# Screening of crystals of two elements for a specified minimum direct gap

This memo sets out a search among 10 crystals of two elements for a minimum direct gap of 3.081 eV within 0.100 eV, calculating one candidate at a time with r2SCAN in the unnamed code. Before these calculations, all structures had been relaxed using PBE.

Known values of mean atomic mass for the candidates are as follows.

| candidate | structure | mean atomic mass (u) |
|---|---|---|
| RbAu | CsCl type | 141 |
| MnF2 | rutile | 31 |
| SnO2 | P3_221 | 50 |
| Al2O3 | Pbcn | 20 |
| Si3Ge2 | Imm2 | 46 |
| Al2Te3 | P6_1 | 87 |
| SnO2 | P4_2/nmc | 50 |
| Si3N4 | I-43d | 20 |
| NiF2 | rutile | 32 |
| Ge3N4 | P31c | 39 |

Among crystals of two elements, a higher mean atomic mass has generally gone with a smaller minimum direct gap in earlier results, and the search is steered accordingly.

1. First candidate: Ge3N4, giving a minimum direct gap of 2.441 eV.
2. The value falls short of the target. We therefore moved to Al2O3, whose mean atomic mass is lower at 20 u, and obtained 6.189 eV.
3. The last two results, joined by a straight line, point to a mean atomic mass of about 36 u. NiF2, with 32 u, is the closest remaining candidate and gives 3.045 eV.

The result lies within tolerance of the target of 3.081 eV, so the search closes with this crystal.